Looking among crystals that contain aluminium for one with the wanted elastic constant C13

Using r2SCAN+rVV10 in the unnamed plane-wave code, the elastic constant C13 of 16 crystals that contain aluminium is calculated one at a time until one comes to 60.36 GPa, within 4.00 GPa.

Here is the formation energy of each candidate, as known from earlier calculations:

| candidate | structure | formation energy (eV/atom) |
|---|---|---|
| Ba4TaNbAl2O12 | I4/mmm | -3.2862 |
| AlGa5N6 | P3m1 | -0.8705 |
| HfAl2PbO6 | P4/mmm | -2.8051 |
| AlGaSbAs | R3m | -0.3503 |
| Al3NiPt | P3m1 | -0.8295 |
| SrHfAl2O6 | P4/mmm | -3.2774 |
| ScAlCu2O4 | P-3m1 | -2.4032 |
| YSc2AlO6 | R3 | -3.6837 |
| GaAlP2 | P3m1 | -0.6127 |
| YScAl2O6 | R3 | -3.5142 |
| HfAl2SnO6 | P4/mmm | -2.7336 |
| AlGa2In2P5 | I-4m2 | -0.4672 |
| AlGaCu2O4 | P-3m1 | -1.9316 |
| ScAlGa2O6 | P-6m2 | -2.6790 |
| Al3As2P | P3m1 | -0.6430 |
| ScAlIn2O6 | P-6m2 | -2.6983 |

The choice was guided by earlier results for crystals that contain aluminium, where those with a higher formation energy mostly had a lower elastic constant C13. Starting with AlGaSbAs, the result was 31.50 GPa. Since the result is below the target, I moved to a lower formation energy and took AlGaCu2O4 (-1.9316 eV/atom), which gave 103.51 GPa. Drawing a straight line through the last two results, the target should lie near a formation energy of -0.9840 eV/atom. The closest remaining candidate is AlGa5N6 (-0.8705 eV/atom), which gave 99.66 GPa. That is too high, so the next candidate has a higher formation energy: AlGa2In2P5, with -0.4672 eV/atom. It gave 61.59 GPa. Since that is close enough to 60.36 GPa, this crystal is the one the search was meant to find, and the search ends after four runs.